For HfSnSe4 (P-3m1), the aim was to find the pressure at which the volume per atom came to 22.0 Å³, to within 0.1 Å³. This was done by calculations with CHGNet 0.3.0+D3(BJ), using the chgnet package. Only the settings 0, 1.5, 3 and 6 GPa were open to calculation.

Starting at 1.5 GPa, the calculation gave 23.4 Å³.

So far the result had been too high. It is known that pressure lowers the volume per atom. The search therefore moved to 3 GPa, and this gave 22.9 Å³.

A linear estimate from the last two runs placed the target near 5.7 GPa. The run was made at the nearest available setting, 6 GPa, and gave 22.0 Å³.

Since the value was within the tolerance, the search concluded, having required three runs in all.